For WSe2 (P6_3/mmc), we look for the pressure at which the minimum optical phonon frequency comes to 31.04 cm⁻¹, allowing a deviation of 0.70 cm⁻¹. Each run uses PBE+D3(BJ) in GPAW 26.7.0. Calculations are available only at the following settings: 0, 1.5, 3 and 6 GPa.

The first run, at 0 GPa, gives 26.79 cm⁻¹. Our first choice was an extreme setting, and it produced a value that is too low. Only one side of the range is left to search. Running 3 GPa gives 34.25 cm⁻¹. Next, a straight line through the two latest points suggests about 1.7 GPa. The nearest available choice, 1.5 GPa, yields 30.88 cm⁻¹. Here the result meets the target within the tolerance, and the search is complete after three runs.